For Lu2YSc3O9 (P3m1), we look for the biaxial strain in the (0001) plane that brings the effective electron mass to 1.531 mₑ, within 0.010 mₑ. Each setting is calculated with r2SCAN, using VASP. Possible runs are restricted to the settings -3, -1.5, 0, +1.5 and +3 %.

A first calculation at 0 % gives 1.375 mₑ. That is lower than wanted, but from one run the direction is unclear. A run at +1.5 % gives 1.449 mₑ. A linear estimate through the two latest runs points to about +3.2 %. Taking the nearest setting, +3 %, we obtain 1.533 mₑ. That is close enough to the target 1.531 mₑ, and the search ends after three runs.